Worked example: the share of Pt replaced by Pd at which Pt2Mo (Immm) reaches a given lattice parameter b

We wish to know the share of Pt replaced by Pd at which the lattice parameter b of Pt2Mo (Immm) comes to 8.36 Å, give or take 0.01 Å. Calculations with SevenNet-0, carried out in SevenNet, will settle the question. Runs are available at 0, 37.5, 62.5, 87.5 and 100 % only, so the answer must be sought among these settings.

The opening run is made at 87.5 %, and it returns 8.31 Å. Since the result is too low and its trend is not yet known, a second calculation is carried out at 37.5 %, giving 8.38 Å. A linear estimate from the last two runs puts the target at roughly 52 %. The nearest setting we can use is 62.5 %, and there the result is 8.35 Å. This lies within the tolerance, so we are finished after three runs.